The biaxial strain in the (010) plane at which TiVO4 (Pc) reaches a given in-plane stress

This part of the data set asks at which biaxial strain in the (010) plane the in-plane stress of TiVO4 (Pc) reaches -4.8 GPa, within 0.8 GPa. The answer comes from calculations with PET-OMat-S in UPET. Calculations exist at -3, -1.5, +1.5 and +3 %. Settings in between were not run.

A first run is made at -3 %. It gives -8.5 GPa. So far the value is too low. It is known that more stretching needs more tensile stress. This points to -1.5 % as the next setting, and the run there gives -4.3 GPa.

The run at -1.5 % gives -4.3 GPa, which meets the target of -4.8 GPa. In all, two runs were made. An interpolation between the runs puts the setting for exactly -4.8 GPa at about -1.68 %.